I looked for the strain along [001] under uniaxial stress that brings the band gap of Li6BrClO2 (P4/mmm) to 4.401 eV, within 0.010 eV, using LDA in Elk. The crystal structures were relaxed beforehand with a different method, PBE. Keep in mind that runs are only possible at 0, +1.2, +2.4 and +3.6 %, so the answer has to be one of those settings.

The first setting tried is +1.2 %, which gives 4.329 eV. That's too low, and from one run there's no telling which way to go, so the second run is at +2.4 %. It gives 4.257 eV. A straight-line fit to the last two runs points to about 0.0 %. The nearest setting is 0 %, with a result of 4.406 eV. This one is inside the tolerance, which ends the search.